The aim is to find which of 12 films with (110) faces has an electron affinity of 4.197 eV, within 0.200 eV. The electron affinity is calculated with PBEsol in GPAW, one candidate at a time. From earlier calculations, the band gap is known for every candidate. The values are shown below.

| candidate | crystal structure | film | band gap (eV) |
|---|---|---|---|
| AlInP2(110) | Pmc2_1 | 10.4 Å | 1.53 |
| AlSb(110) | – | 13 Å, Sb at the surface | 0.59 |
| Mg5Zn5Te6S4(110) | – | 11 Å, S at the surface | 1.51 |
| Rb2NiF6(110) | Fm-3m | 11.9 Å | 1.48 |
| Sc2InN3(110) | I4/mmm | 6.8 Å | 1.31 |
| C(110) | diamond | 3.8 Å, H-capped | 2.76 |
| PbSnS2(110) | P4/mmm | 8.7 Å | 0.18 |
| Si3Ge2(110) | C2/m | 7.7 Å, H-capped | 1.40 |
| CsSrCl3(110) | Cmcm | 12.4 Å | 4.72 |
| CsBr(110) | CsCl type | 18.0 Å | 3.99 |
| HfSnS4(110) | Imma | 10.2 Å | 1.13 |
| Cd2SeS(110) | P4/mmm | 5.5 Å | 0.64 |

Earlier results for films with (110) faces indicate that the band gap and the electron affinity mostly move in opposite directions. Candidates with a larger band gap are therefore expected to have a smaller electron affinity. The first candidate is C(110), whose electron affinity comes out as 1.080 eV. Because the last result is too low, the search moves to a crystal with a smaller band gap, namely AlSb(110) (0.59 eV). The result is 4.286 eV. This crystal meets the target of 4.197 eV within the tolerance, and the search ends after two runs.